The question was which biaxial strain in the (0001) plane gave WC (WC type) a mean nearest-neighbour distance of 2.2004 Å, within 0.0010 Å. It was answered with calculations using PBEsol in the unnamed plane-wave code. Runs were possible only at the following settings: 0, +1, +2 and +3 %.

The search began at 0 %, which gave 2.1908 Å.

At this point the result was too low. It is known that stretching a crystal usually moves its atoms apart. The search therefore moved to +1 %, which gave 2.2004 Å. The result lay close enough to the target of 2.2004 Å, so the search stopped here.